# Searching among crystals that contain sulfur for a given minimum direct gap

With HSE06@PBE in GPAW, the minimum direct gap of 10 crystals that contain sulfur is calculated in turn to find one within 0.100 eV of 3.570 eV. These calculations use structures previously relaxed with PBE. Known values of mean atomic mass for the candidates:

| candidate | structure | mean atomic mass (u) |
|---|---|---|
| Si2SnS6 | C2 | 41 |
| Zn3HgS4 | P3m1 | 66 |
| Li2Be2GeS | P4mm | 23 |
| KLi2PS4 | I-42m | 27 |
| Pb6TeSe3S2 | Cm | 139 |
| Zn7HgS8 | P3m1 | 57 |
| CaPbS2 | P4/mmm | 78 |
| Pb2TeS | C2/m | 144 |
| ZrHfS4 | Pmmn | 66 |
| MgS | P6_3mc | 28 |

In earlier results for crystals that contain sulfur, mean atomic mass and minimum direct gap mostly move in opposite directions, a higher mean atomic mass coming with lower values of minimum direct gap. The next candidate is chosen accordingly.

The search starts with Pb6TeSe3S2: 1.071 eV. That is too low, so a crystal with a lower mean atomic mass comes next: Si2SnS6, with 41 u. It gives 2.573 eV. The value is too low, so KLi2PS4 is tried next for its lower mean atomic mass of 27 u. It gives 3.590 eV. That meets the target of 3.570 eV, and the search stops after three runs.